Tuning the band gap of LaAlO3 (cubic perovskite) by share of La replaced by Y

For LaAlO3 (cubic perovskite), the share of La replaced by Y is sought at which the band gap equals 3.368 eV to within 0.030 eV. The runs use WC in SIESTA 5.4.2. The structures entering these calculations are those obtained earlier by relaxation with PBE. Calculations can be done at 0, 33.3, 66.7 and 100 % and at no other setting.

A first calculation at 66.7 % yields 2.947 eV.
The value is too low. Since a single run does not show the direction, a second one follows at 33.3 % and gives 3.137 eV.
The direction was right, but the step was too short. A run further on, at 0 %, gives 3.377 eV.
This is within the tolerance, and the search ends.
An interpolation between runs puts the exact value of 3.368 eV at about 1.2 %.